The question here is at which biaxial strain in the (001) plane the density of Ti2N (I4_1/amd) reaches 4.773 g/cm³, within 0.010 g/cm³. We answer it with HSE06 calculations in the unnamed code. Keep in mind that calculations can be run only at -1, 0, +1 and +2 %, so the answer has to be one of these settings.

The search begins at 0 %, with a result of 4.910 g/cm³. The result so far is too high, and stretching a crystal usually lowers its density. On that basis the search continues with +2 %, which returns 4.769 g/cm³. The result lies within the tolerance, which completes the search after two runs.